Runs with r2SCAN+SOC in the unnamed code were carried out on GaCo (CsCl type) to find the pressure that gives a lattice parameter a of 2.7828 Å, within 0.0040 Å. For this question, results can be obtained at 0, 5, 10, 15 and 20 GPa only.

A first run was made at 20 GPa, giving 2.7671 Å.

With the value so far being too low, the search is moved towards 15 GPa, because pressure usually shortens the lattice parameters. This run gives 2.7837 Å. The value is accepted, since it falls within the tolerance of the target. The search ends after two runs.